**The biaxial strain in the (0001) plane at which Li7NbO6 (R3) reaches a given minimum direct gap**

The question here is what biaxial strain in the (0001) plane brings the minimum direct gap of Li7NbO6 (R3) to 6.01 eV, within 0.01 eV. Runs with HSE06@PBE in GPAW 26.7.0 are used to find it. Before these calculations, all structures were relaxed with a different method, PBEsol. The settings covered by the runs are -2, -1, 0, +1 and +2 %. No other settings can be checked with this data.

A first run is made at 0 %. It gives 6.11 eV. This is too high. With one run it is not yet clear which way to go, so a second run is made at +1 %. It gives 6.07 eV. Drawing a straight line through the last two results puts the target near +2.5 %. The closest setting that can be used is +2 %, and it gives 6.01 eV. Since this falls within the tolerance, the search is complete.